## Worked problem: a target maximum zone-centre phonon frequency without LO shift among crystals of space group Cm

Question: which of the 9 crystals of space group Cm reaches a maximum zone-centre phonon frequency without LO shift of 192.3 cm⁻¹, within 30.0 cm⁻¹? It is answered by calculating one candidate at a time with PET-MAD-S 1.6 in UPET 0.3.1.

Earlier calculations give the following values of mean nearest-neighbour distance for the candidates.

| candidate | mean nearest-neighbour distance (Å) |
|---|---|
| Al3In2BN6 | 1.8293 |
| Sc3GaP4 | 2.4713 |
| Al4GaBN6 | 1.7877 |
| ZnCd5TeSe5 | 2.6054 |
| Cd6Te5Se | 2.7663 |
| AlB3Sb2N2 | 1.7686 |
| Ta5NbN3 | 2.1509 |
| ScAl4InN6 | 1.9307 |
| Sn4Se5S3 | 2.6442 |

Among crystals of space group Cm, a larger mean nearest-neighbour distance has mostly gone with a lower maximum zone-centre phonon frequency without LO shift in earlier results, so the search uses this as a guide.

1. Candidate one, Al4GaBN6, has a maximum zone-centre phonon frequency without LO shift of 903.2 cm⁻¹.
2. To bring the value down, ZnCd5TeSe5 is taken next, since its mean nearest-neighbour distance is larger (2.6054 Å). The result is 205.1 cm⁻¹.

The search therefore ends here, after two runs, with the crystal that reaches 192.3 cm⁻¹.